### A search over share of O replaced by N for a given lattice parameter a in LaScSi2O7 (C2)

The aim here is a lattice parameter a of 6.972 Å for LaScSi2O7 (C2), accurate to 0.001 Å, and the setting to vary is the share of O replaced by N. All runs use PBE in VASP. We should keep in mind that runs can only be made at the following settings: 0, 4.76, 7.14 and 14.29 %.

Starting at 14.29 %, we find 6.950 Å.

The first run used a setting at one end of the available range, and its value came out too low. Only settings on one side remain, so the next run uses 4.76 %. It gives 6.964 Å.

That moved toward the target without reaching it. The next run is further on, at 0 %, and gives 6.972 Å.

With this the target of 6.972 Å is reached within the tolerance, and the search ends after three runs.